For Ga2InP3 (Imm2), we look for the biaxial strain in the (001) plane that brings the volume per atom to 22.39 Å³, within 0.05 Å³. Each setting is calculated with PET-MAD-S 1.6, using UPET. The calculations are limited to -2, -1, 0, +1 and +2 %, and no other settings are possible.

Run 1 is at 0 %. It gives 21.93 Å³.

The value so far is too low. Since stretching a crystal usually gives it more volume, the next setting should lie on the side that corrects this, so the next run uses +2 %. It gives 22.38 Å³.

That is close enough to the target 22.39 Å³, and the search ends after two runs.